# A search over the strain along [001] under uniaxial stress for a target density of TiWO4 (Cmmm)

The aim is to find the strain along [001] under uniaxial stress at which the density of TiWO4 (Cmmm) equals 7.60 g/cm³ to within 0.01 g/cm³. I use PBEsol calculations carried out with VASP. I could only run calculations at 0, +1, +2 and +3 %, so the answer is restricted to these settings.

I start at +3 % and obtain 7.52 g/cm³.

At this point my result was too low. It is known that stretching a crystal usually lowers its density, so the next setting I chose was +1 %, and it yielded 7.57 g/cm³.

Drawing a straight line through the two most recent results, I place the target at about -0.2 %. The calculation at 0 %, the closest setting available, yields 7.60 g/cm³.

The result agrees with 7.60 g/cm³ within the tolerance, which concluded the search. In total I made three runs.